On the strain along [100] under uniaxial stress required for a given mean nearest-neighbour distance of OsP2 (Pnnm)

The task is to find the strain along [100] under uniaxial stress at which the mean nearest-neighbour distance of OsP2 (Pnnm) reaches 2.294 Å, within 0.001 Å. This is answered by calculations with MACE-MPA-0 in MACE. Only the settings -2, -1, 0, +1 and +2 % are available for the runs.

Starting at 0 %, the calculation gives 2.280 Å. The result so far is too low, and since stretching a crystal usually moves its atoms apart, the setting +1 % is the appropriate next step. It gives 2.286 Å. A straight line through the last two runs reaches the target at about +2.3 %. The nearest available setting is +2 %, which gives 2.293 Å. With 2.293 Å at +2 %, the target of 2.294 Å is met. In total, three runs were needed.